For YS (rock salt), we look for the share of Y replaced by Sc that brings the Young's modulus to 132.6 GPa, to within 2.0 GPa, using PET-OMAD-S calculations in UPET. For this, the options are 0, 25, 50, 75 and 100 %, with nothing outside that list.

At 50 %, the first result is 120.4 GPa. That is below the target, and a single run does not show which way to move, so a second run is made at 0 %. It gives 107.1 GPa. The last two runs, joined by a straight line, suggest about 96 %. At 100 %, the nearest setting on offer, the result is 147.7 GPa. Since the target falls between the results at 50 % and 100 %, we try 75 %, which lies in between. The result is 133.6 GPa. Close enough to 132.6 GPa, so no further runs are needed.